## Finding a crystal with the required mean nearest-neighbour distance among crystals of space group P3m1

We seek, among 11 crystals of space group P3m1, one with a mean nearest-neighbour distance of 1.609 Å (tolerance 0.040 Å). Candidates are calculated one by one with r2SCAN+D3(BJ) in VASP 6.6.1. The candidates are listed below with their mean atomic mass, which is known beforehand.

\begin{tabular}{lr}
\hline
candidate & mean atomic mass (u) \\
\hline
Zr2TeSe3 & 91 \\
Zn2PCl & 49 \\
W3SnTe4S4 & 109 \\
Pt2TeSeS2 & 110 \\
Ga2SeS & 63 \\
GaB5PN5 & 19 \\
W3MoSeS7 & 79 \\
Zn2PI & 72 \\
Mo2TeSeS2 & 77 \\
Pt4SeS7 & 90 \\
B8P3N5 & 16 \\
\hline
\end{tabular}

For crystals of space group P3m1, earlier results show the mean nearest-neighbour distance is mostly larger where the mean atomic mass is higher. That points the way.

The first candidate is Zn2PCl. Its mean nearest-neighbour distance comes out at 2.322 Å.

Above target, so the next candidate has a lower mean atomic mass. This is B8P3N5, at 16 u, giving 1.631 Å.

That matches the target within the tolerance, and the search is complete after two runs.